I looked for a crystal among 10 crystals of four elements whose effective electron mass is 0.645 mₑ, allowing 0.030 mₑ either way, using PBEsol in SIESTA 5.4.2 on one candidate at a time. Earlier calculations give the following minimum direct gap for the candidates:

```
candidate             minimum direct gap (eV)
NaSbTeSe (R3m)                           1.22
SiGe2SnO8 (Cmm2)                         1.49
MgZrAl2O6 (P4/mmm)                       2.64
Al2GaInN4 (I-4)                          2.21
Cs2GaCuCl6 (P-3m1)                       0.93
CaZrGa2O6 (R32)                          3.36
GaIn4As2P3 (I-4m2)                       0.31
Li3TaNb2O9 (Cm)                          2.84
Cs4CaPb3Br12 (Im-3m)                     2.31
Cd5HgSeS5 (P3m1)                         0.62
```

The choice is guided by earlier results for crystals of four elements, where a larger minimum direct gap has mostly come with a larger effective electron mass. Starting with Cs4CaPb3Br12, I obtain an effective electron mass of 0.267 mₑ. To bring the value up I go to a larger minimum direct gap: CaZrGa2O6 at 3.36 eV gives 0.819 mₑ. The last two results define a straight line that reaches the target at a minimum direct gap of about 3.03 eV. Of the candidates not yet calculated, Li3TaNb2O9 (2.84 eV) is closest, and its result is 0.760 mₑ. The result is too high. Next is MgZrAl2O6, whose minimum direct gap is smaller at 2.64 eV, and it gives 0.652 mₑ. That matches the target of 0.645 mₑ, so the search ends here after four runs.